You want to know which of 13 films with (11-20) faces that contain selenium comes to an electron affinity of 3.83 eV, give or take 0.05 eV. I work through them one at a time with HSE06 in VASP 6.6.1. For the structures, I rely on relaxations done with PBE before the present calculations. From earlier calculations, the candidates have the following values of band gap.

| candidate | crystal structure | film | band gap (eV) |
|---|---|---|---|
| ZnCdHgSe3(11-20) | P3m1 | 8.6 Å | 1.92 |
| Pb2SeS(11-20) | R-3m | 4.3 Å | 2.32 |
| Pb3SeS2(11-20) | P-3m1 | 8.6 Å | 1.96 |
| NaCrSe2(11-20) | – | 8 Å, Na at the surface | 1.09 |
| Ge2SnTe2Se(11-20) | P3m1 | 4.2 Å | 1.29 |
| Zn2SeS(11-20) | R3m | 7.9 Å | 3.19 |
| HgCdSe2(11-20) | P3m1 | 8.8 Å | 1.83 |
| ZnHgTeSe(11-20) | R3m | 8.8 Å | 1.76 |
| Li2Ga2Se3S(11-20) | – | 8 Å, S at the surface | 2.36 |
| Mg2SeS(11-20) | P3m1 | 8.3 Å | 3.95 |
| GeSn2Te2Se(11-20) | P3m1 | 8.7 Å | 1.11 |
| Zn2Hg2TeSe2S(11-20) | R3m | 10.7 Å | 1.59 |
| Mg2Sn2TeSeC2(11-20) | – | 8 Å, Se at the surface | 0.29 |

Among films with (11-20) faces that contain selenium, a larger band gap mostly goes with a smaller electron affinity, according to earlier results. That guides which candidate I try. For Pb2SeS(11-20), the first candidate, the electron affinity comes out at 2.97 eV. That is too low, so I take a crystal with a smaller band gap next: NaCrSe2(11-20), whose band gap is 1.09 eV. It gives 4.00 eV. The linear estimate from the last two results points to a band gap of about 1.29 eV. Ge2SnTe2Se(11-20) is nearest among those left, with 1.29 eV, and comes out at 3.83 eV. That is within the tolerance, so this is the crystal the search was for.